We seek the biaxial strain in the (001) plane at which PtRu (P4/mmm) has a maximum zone-centre phonon frequency without LO shift of 206.5 cm⁻¹, to within 0.6 cm⁻¹, and we use r2SCAN in GPAW 26.7.0 to find it. The setting must come from the list -1.6, -0.8, 0, +0.8 and +1.6 %, as these are the only values at which a run is possible.

At 0 %, the starting point, the calculation yields 202.2 cm⁻¹. We are below the target but cannot yet tell which way to move, so we calculate at −1.6 % as well. This gives 206.8 cm⁻¹. The value falls within the tolerance, which concludes the search. To reach exactly 206.5 cm⁻¹, interpolation between the runs suggests about −1.496 %.